## Search for the pressure that gives CdSe (wurtzite) a target lattice parameter c

The question is at which pressure the lattice parameter c of CdSe (wurtzite) reaches 6.9426 Å, within 0.0030 Å. Calculations with Stillinger-Weber in LAMMPS 22 Jul 2025 answer it. Calculations can be performed at 0, 0.5, 1 and 1.5 GPa and at no other setting.

Run 1: 0.5 GPa. Result: 6.9646 Å. The last result was too high. It follows from physics that pressure usually shortens the lattice parameters. The search accordingly proceeds to 1 GPa. The run gives 6.9438 Å. This matches the target of 6.9426 Å closely enough. The search ends.